## Locating a wanted Debye temperature among crystals of space group P6_3/mmc

This section searches 10 crystals of space group P6_3/mmc for one whose Debye temperature is 639.8 K, within 30.0 K. Each candidate is calculated in turn with MACE-MPA-0 in MACE 0.3.16.

The following table lists the volume per atom of each candidate, taken from earlier calculations.

| candidate | volume per atom (Å³) |
|---|---|
| CrB2 | 7.84 |
| TaB2 | 9.74 |
| WMoN2 | 9.92 |
| GdCdHg | 25.04 |
| BaAuBi | 33.36 |
| AlN | 9.88 |
| Mn2W | 12.52 |
| KBa3Ru2O9 | 17.77 |
| Zn2In2O5 | 13.52 |
| Ta3CrC2 | 13.01 |

Since earlier results for crystals of space group P6_3/mmc show that those with a larger volume per atom mostly have a lower Debye temperature, the volume per atom of each candidate offered a guide to where its Debye temperature would lie.

The search starts with KBa3Ru2O9, which gives a Debye temperature of 311.1 K. The result is too low. Turning to a smaller volume per atom, the next candidate is TaB2 (9.74 Å³), which gives 698.7 K. According to a straight line through the last two results, a volume per atom of about 10.96 Å³ should meet the target. The closest of the remaining crystals is WMoN2, with 9.92 Å³, which gives 631.5 K. This is the crystal sought, since its result meets the target of 639.8 K.